Using UPET with PET-MAD-S 1.6, we vary the pressure for CdO (rock salt) until its lattice parameter a comes to 4.57 Å, within 0.01 Å. Only the settings 0, 4, 8 and 16 GPa can be computed, and the search is restricted to them.

The first run, at 0 GPa, gives 4.70 Å. The value so far is too high. Since pressure usually shortens the lattice parameters, the next run moves to 4 GPa. It gives 4.66 Å. From the last two runs, a linear estimate gives 13.0 GPa. At 16 GPa, the closest available setting, the result is 4.57 Å. That meets the target of 4.57 Å within the tolerance. The search ends after three runs.